This section searches 8 crystals that contain copper for a band gap of 0.8 eV, with a tolerance of 0.1 eV. Each candidate is calculated in turn with PBE+U using the unnamed plane-wave code. Each candidate's mean atomic mass is known in advance and appears in the following table.

```
candidate          mean atomic mass (u)
ScAlCu2O4 (P-3m1)                 32.88
Cu2SeO (P-6m2)                    55.52
GaInCu2O4 (P-3m1)                 46.95
Cu2TeSe (P-6m2)                   83.42
GaCuSe2 (I-42d)                   72.80
AlInCu2O4 (P-3m1)                 41.61
Cu2SeS (P-6m2)                    59.53
ScGaCu2O4 (P-3m1)                 38.22
```

Among crystals that contain copper, a higher mean atomic mass mostly goes with a smaller value of band gap, according to earlier results. The search makes use of this.

1. The search starts with ScAlCu2O4, whose band gap comes out as 2.5 eV.
2. To bring the value down, the next candidate is Cu2SeS, with a higher mean atomic mass of 59.53 u. Its result is 0.0 eV.
3. From a linear estimate, the target corresponds to a mean atomic mass of about 51.00 u. The search continues with GaInCu2O4, whose mean atomic mass of 46.95 u is nearest, and obtains 0.8 eV.

This crystal fulfils the condition, which concludes the search.